We want to know at which strain along [001] under uniaxial stress the mean nearest-neighbour distance of PdPtTe2 (Pmmm) comes to 2.652 Å, allowing 0.001 Å either way. PBE calculations in CP2K 2026.2 will tell us. Keep in mind that runs exist for -1.5, 0, +1.5 and +3 % only.

The calculation at +3 % comes out at 2.659 Å. The current value is too high. We know that stretching a crystal usually moves its atoms apart. That points to 0 % as the next setting, and it gives 2.653 Å. We are within the tolerance now, so the search stops here after two runs.